The aim is to find, among 10 crystals of space group P-3m1 that contain selenium, a crystal whose volume per atom is 30.716 Å³ to within 0.400 Å³. Candidates are calculated one after another using rVV10 in the unnamed code. The mean atomic mass of each candidate is already known and is listed below.

| candidate | mean atomic mass (u) |
|---|---|
| Hf3Se2S4 | 91.29 |
| SnTeSe | 108.43 |
| PtSnSe4 | 104.95 |
| Bi2Se | 165.64 |
| Zr2Se3S | 75.24 |
| Ga2GeBi2Se7 | 98.57 |
| WSnSe2S2 | 87.44 |
| Zr3Se2S4 | 62.21 |
| Ti3Se2S4 | 47.75 |
| V3Se2S4 | 48.78 |

The selection is guided by a trend seen in earlier results for crystals of space group P-3m1 that contain selenium: those with a higher mean atomic mass tend to have a larger volume per atom.

The search starts with Hf3Se2S4, and the result is 23.711 Å³. Being too low, the last result points to a higher mean atomic mass. SnTeSe, with 108.43 u, is calculated next and gives 30.857 Å³. This crystal therefore meets the requirement, and the search concludes after two runs.